For TiTaWC3 (P3m1), the question is which biaxial strain in the (0001) plane gives a mean nearest-neighbour distance of 2.1621 Å within 0.0009 Å. Each run is a PBEsol calculation in VASP 6.6.1. Calculations are available only at -1.5, -1, -0.5 and 0 %.

At 0 %, the starting point, the result is 2.1732 Å.
The current result is too high, and stretching a crystal usually moves its atoms apart. The search therefore moves to −0.5 %. This gives 2.1688 Å.
The change was in the right direction but too small. A run further on, at −1 %, gives 2.1645 Å.
By linear estimate from the last two runs, the target lies near −1.28 %. The run at −1.5 %, the closest setting available, gives 2.1601 Å.
No available setting meets the target. The neighbouring settings −1.5 % and −1 % bracket 2.1621 Å, yet both results fall outside the tolerance. Setting −1.5 % comes closest with 2.1601 Å, and linear interpolation places the target near −1.27 %.